Tuning the biaxial strain in the (110) plane to reach a chosen volume per atom in Te (Pm-3m)

Take Te (Pm-3m). We change its biaxial strain in the (110) plane until the volume per atom is 30.817 Å³, within 0.030 Å³. The calculations are PBEsol, done in GPAW. Nothing between the listed points is computed. The available settings are -1.5, -0.75, 0, +0.75 and +1.5 %.

We start at 0 %. The result is 31.025 Å³. Right now we are too high. From physics, stretching a crystal usually gives it more volume. So the next run should use -0.75 %. That run gives 30.800 Å³. That is close enough to the target. The search took two runs.